This search looks for a surface energy of 0.663 J/m², within 0.030 J/m², among 12 films with (110) faces that contain antimony. Each candidate is calculated in turn with PET-MAD-S 1.6 in UPET 0.3.1.

The table gives the mean nearest-neighbour distance of the candidates, taken from earlier calculations.

| candidate | crystal structure | film | mean nearest-neighbour distance (Å) |
|---|---|---|---|
| Ba2AgSb(110) | Heusler | 11.8 Å | 3.5265 |
| YPtSb(110) | half-Heusler | 13.8 Å | 2.7848 |
| CoSbO4(110) | Imma | 4.2 Å | 1.8807 |
| K3Sb(110) | Fm-3m | 5.9 Å | 3.5434 |
| Sr2MgSb2(110) | Cmc2_1 | 9.2 Å | 2.9554 |
| InSb(110) | zinc blende | 11.7 Å | 2.8152 |
| BSb(110) | zinc blende | 5.6 Å | 2.2188 |
| GaSb(110) | P4/mmm | 8.7 Å | 2.7779 |
| ZnSnSb2(110) | I-42d | 6.7 Å | 2.6722 |
| InAu3Sb2(110) | I4/mmm | 8.4 Å | 2.7691 |
| AlSb(110) | zinc blende | 17.6 Å | 2.6641 |
| Na2Mg2SbAs(110) | Pmma | 4.5 Å | 2.6920 |

Among films with (110) faces that contain antimony, those with a larger mean nearest-neighbour distance mostly have a lower surface energy, according to earlier results. The search uses this trend. We compute GaSb(110) first and obtain 0.437 J/m². This falls short of the target. The next candidate has a smaller mean nearest-neighbour distance. We choose AlSb(110), with 2.6641 Å, which yields 0.655 J/m². This crystal is therefore the one sought, and the search ends.